Which of these 11 copper-doped crystals has a substitution energy of 0.9 eV, within 0.1 eV? We calculate the substitution energy for one candidate at a time, using PET-OMat-S in UPET 0.3.1. Each candidate's distance to the site's neighbours is known from earlier calculations, as shown in this table:

| candidate | crystal structure | defect | mean distance to neighbours (Å) |
|---|---|---|---|
| Li4NiHg2Sn | R3m | Cu-doped, cell of 32 atoms | 2.7299 |
| Fe3Pt | Cu3Au type | Cu-doped, cell of 32 atoms | 2.5878 |
| CoNiSi4 | P4/mmm | Cu-doped, cell of 24 atoms | 2.3930 |
| Al6Ag | C2/m | Cu-doped, cell of 28 atoms | 2.8141 |
| ScNi2 | cubic Laves | Cu-doped, cell of 24 atoms | 2.4480 |
| Mg3Zn5O8 | Pm | Cu-doped, cell of 32 atoms | 2.0160 |
| CoPdIr2Si8 | Cmmm | Cu-doped, cell of 24 atoms | 2.4453 |
| Ti2ZnCdO6 | R3 | Cu-doped, cell of 40 atoms | 2.2095 |
| MnGaNi | P6_3/mmc | Cu-doped, cell of 36 atoms | 2.6899 |
| MgZnSe2 | P3m1 | Cu-doped, cell of 36 atoms | 2.4710 |
| Al3Ni2 | P-3m1 | Cu-doped, cell of 45 atoms | 2.5817 |

For copper-doped crystals, a larger distance to the site's neighbours mostly goes with a lower substitution energy, as earlier results show. That helps us decide which candidate to try.

For Cu-doped MnGaNi, the first one we try, the substitution energy is 0.3 eV.

The value is below the target. We move to a smaller distance to the site's neighbours and pick Cu-doped Fe3Pt, with 2.5878 Å, which gives 0.9 eV.

That is the crystal we wanted. The search ends here.